The question is at which biaxial strain in the (10-10) plane the volume per atom of AlAgS2 (P3m1) reaches 18.077 Å³, within 0.020 Å³. We answer it with PBEsol calculations in the unnamed code. Only -1, -0.5, 0, +0.5 and +1 % are possible settings for a run here.

The first run, at 0 %, gives 17.868 Å³. The value so far is too low. Since stretching a crystal usually gives it more volume, the next setting to try is +0.5 %, and it gives 17.975 Å³.

Drawing a line through the last two points puts the target near +0.98 %. We take +1 %, the closest option, and get 18.085 Å³. That lands within the tolerance around the target 18.077 Å³, and we stop.

The table below lists every run described above, in the order they were made.

| strain (%) | volume per atom (Å³) |
|---|---|
| 0 | 17.868 |
| 0.5 | 17.975 |
| 1 | 18.085 |